Biaxial strain in the (001) plane as a control on the minimum direct gap of SiGe5N8 (I-4)

The task is to find the biaxial strain in the (001) plane at which SiGe5N8 (I-4) has a minimum direct gap of 1.94 eV, to within 0.02 eV. The calculations use PBE in SIESTA 5.4.2. The choice of settings is limited to -2, -1, 0, +1 and +2 %.

The first run, at 0 %, gives 2.06 eV. Too high, but a single point does not tell the direction. The second run, at -1 %, gives 2.18 eV. The linear estimate from the last two runs is about +1.0 %. We use the closest setting, +1 %, and get 1.93 eV. This falls within the tolerance. The search is complete after three runs.